## Finding the biaxial strain in the (100) plane that gives Sc2Al3GaN6 (Cm) a chosen volume per atom

We want the biaxial strain in the (100) plane that brings the volume per atom of Sc2Al3GaN6 (Cm) to 9.391 Å³, to within 0.030 Å³. Calculations with PET-OMAD-S+D3(BJ) in UPET are used to find it. The available settings are -2, -1, 0, +1 and +2 %. Calculations at any other setting cannot be requested.

Our first setting is +1 %. The result is 9.477 Å³. So far the result is too high, and stretching a crystal usually gives it more volume. The search therefore moves to −1 %, on the side that corrects this, and obtains 9.179 Å³. The linear estimate from the last two runs is about +0.4 %, so the next run is at 0 %, the nearest available setting. It gives 9.325 Å³. No available setting meets the tolerance. The neighbouring settings 0 % and +1 % bracket the target of 9.391 Å³, yet both miss it. Of these, 0 % comes closest with 9.325 Å³. Interpolating linearly between their results puts the target at about +0.4 %.